A formation energy of −0.686 eV/atom, to within 0.050 eV/atom, is the aim of a search among 11 crystals that contain sulfur. Candidates are calculated one at a time with PBEsol in SIESTA. The table below gives the mean atomic mass, which is known beforehand for each candidate.

| candidate | structure | mean atomic mass (u) |
|---|---|---|
| HfTiS4 | Pc | 59.10 |
| Mn2CrS3 | C2/m | 43.01 |
| ZnCdHg2S4 | P3m1 | 88.40 |
| Pb5Se3S2 | R-3m | 133.70 |
| InCd2CuS4 | I-42m | 66.43 |
| MgS | P6_3mc | 28.18 |
| ZnAu2SnSe3S | Cm | 105.88 |
| Zn4Pb4Te5S3 | P3m1 | 114.03 |
| NaFeS2 | P4_12_12 | 35.74 |
| GaInSeS | P2_1 | 73.89 |
| In6CS | P-6m2 | 91.62 |

Among crystals that contain sulfur, a higher formation energy is mostly seen where the mean atomic mass is higher, according to earlier results. This guides the selection.

1. As the first candidate, GaInSeS is calculated, and its formation energy comes out as −0.551 eV/atom.
2. Since the target has been exceeded, InCd2CuS4 is chosen for its lower mean atomic mass of 66.43 u, and it gives −0.594 eV/atom.
3. From a linear estimate through the last two results, the target corresponds to a mean atomic mass of about 50.47 u. The closest remaining candidate is Mn2CrS3, with 43.01 u, which yields −0.704 eV/atom.

With this result, the search is concluded. This crystal meets the target.